Target Young's modulus in crystals of the NiAs type

The task is to identify which of 10 crystals of the NiAs type has a Young's modulus within 5 GPa of 146 GPa, calculating the Young's modulus with PET-OMAD-S in UPET for one candidate at a time. Earlier calculations give the formation energy of each candidate, listed below.

| candidate | formation energy (eV/atom) |
|---|---|
| InAs | −0.020 |
| BiSb | 0.070 |
| InN | 0.318 |
| InP | 0.042 |
| SiGe | 0.273 |
| AlRh | −0.763 |
| AlAg | −0.093 |
| PdTe | −0.353 |
| VP | −0.917 |
| AlRu | −0.360 |

For crystals of the NiAs type, earlier results indicate that the Young's modulus is mostly lower where the formation energy is higher. The choice of candidates follows this trend. The search begins with BiSb, which gives 45 GPa. Too low. Next is PdTe, whose formation energy is lower at −0.353 eV/atom. Result: 67 GPa. The result falls short of the target. Moving to a lower formation energy, we take AlRh (−0.763 eV/atom), which gives 170 GPa. To bring the value down, AlRu is chosen for its higher formation energy of −0.360 eV/atom. It yields 149 GPa. This is the crystal the search was looking for.